This search goes through 11 crystals of space group Pmm2 to find one with a mean nearest-neighbour distance of 1.8368 Å, within 0.0200 Å. Candidates are calculated one by one with PBEsol, using VASP 6.6.1.

The table below lists the mean atomic mass of each candidate, which is already known.

\begin{tabular}{lr}
\hline
candidate & mean atomic mass (u) \\
\hline
SiSn2C & 69 \\
La4Mn3CoSi4 & 74 \\
TiTa2WSi4 & 88 \\
ZnHg2PbTe4 & 148 \\
B4As3N & 35 \\
Ge4TeSe2S & 76 \\
HfNbW2C4 & 86 \\
ZrHf3S8 & 74 \\
ZrTa3Si4 & 93 \\
Li2ZrPbSe4 & 79 \\
Mg3Zn4InPt4 & 102 \\
\hline
\end{tabular}

Earlier results for crystals of space group Pmm2 show that those with a higher mean atomic mass mostly have a larger mean nearest-neighbour distance. This rule guides the choice of the next candidate. Candidate 1 is Mg3Zn4InPt4, with a calculated mean nearest-neighbour distance of 2.6535 Å. This is too high, so the next candidate should have a lower mean atomic mass. We take B4As3N, whose mean atomic mass is 35 u. It gives 1.8248 Å. This matches the target of 1.8368 Å within the tolerance, so this crystal is the one we are looking for.